### Searching among crystals of space group Pmmm for a given density

The problem is to find which of 9 crystals of space group Pmmm has a density of 8.558 g/cm³, within 0.100 g/cm³. The density is calculated with MEAM in LAMMPS 22 Jul 2025, for one candidate at a time.

We have at our disposal the mean atomic mass of each candidate, listed in the table below.

| candidate | mean atomic mass (u) |
|---|---|
| MnFe2Ni | 56.33 |
| Fe2CoNi5 | 58.01 |
| MnFe2Co | 56.39 |
| CuPt3 | 162.20 |
| FePd3 | 93.78 |
| Fe3CoNi8 | 58.00 |
| Ni3Pd | 70.62 |
| Mn3Fe9Co4 | 56.45 |
| Al7Co | 30.98 |

Since earlier results for crystals of space group Pmmm show that a higher mean atomic mass mostly accompanies a higher density, we let the mean atomic mass guide the choice.

The first candidate is CuPt3. Its density comes out as 18.695 g/cm³.

This is too high, so a crystal with a lower mean atomic mass is taken next: Ni3Pd, with a mean atomic mass of 70.62 u. It gives 9.732 g/cm³.

Joining the last two results by a straight line, we expect the target at a mean atomic mass of roughly 58.62 u. Among the candidates left, Fe2CoNi5 (58.01 u) is nearest, and its result is 8.566 g/cm³.

This meets the requirement, and the search is complete after three runs.